The target was a band gap of 3.53 eV, within 0.30 eV, among 10 crystals that contain aluminium. Calculations used HSE06@PBE in GPAW 26.7.0, one candidate at a time. Structure relaxation had been done earlier with r2SCAN. Each candidate's mean atomic mass was available in advance and is tabulated here.

| candidate | structure | mean atomic mass (u) |
|---|---|---|
| Al3InAs2P2 | Pmm2 | 50.9 |
| AlInSe3 | Cm | 75.7 |
| BaAlBO3F2 | P-62c | 32.6 |
| Al2GaInSb2P2 | Cm | 68.0 |
| AlNO4 | P3_121 | 17.5 |
| LuAlO3 | R3c | 50.0 |
| LiZr2AlO6 | Pmm2 | 31.2 |
| AlPO4 | P2_1 | 20.3 |
| ZnAl2GeN4 | Pm | 31.0 |
| Al3Ga3As2P4 | Pmm2 | 47.0 |

The choice of candidates followed a trend seen in earlier results for crystals that contain aluminium: where the mean atomic mass was higher, the band gap was mostly smaller.

For AlInSe3, the first candidate, the result was 1.32 eV.

The result lay below the target. The next candidate, Al3InAs2P2, had a lower mean atomic mass (50.9 u) and gave 1.80 eV.

Below target, so the search moved to a lower mean atomic mass: BaAlBO3F2 (32.6 u) gave 8.29 eV.

A straight line through the last two results put the target at a mean atomic mass of about 46.0 u. Of the remaining candidates, Al3Ga3As2P4 came nearest (47.0 u) and gave 2.00 eV.

Search outcome: no match after four runs. Expected mean atomic mass of the wanted crystal, from the data and the search rule: 32.6 u to 47.0 u. Untried candidates in that range: none. Closest result: Al3Ga3As2P4, 2.00 eV.